The aim is to find the pressure at which the lattice parameter a of CuWO4 (P-1) reaches 4.703 Å, within 0.008 Å. Calculations with PET-OMat-S in UPET are used to answer this. Runs can be carried out at 0, 1.5, 3 and 6 GPa, and at no other settings.

The search begins at 0 GPa, where the result is 4.798 Å.

It is known that pressure usually shortens the lattice parameters. With the current value too high, the search therefore continues at 3 GPa, where the result is 4.705 Å. That value is acceptable, and the search is complete.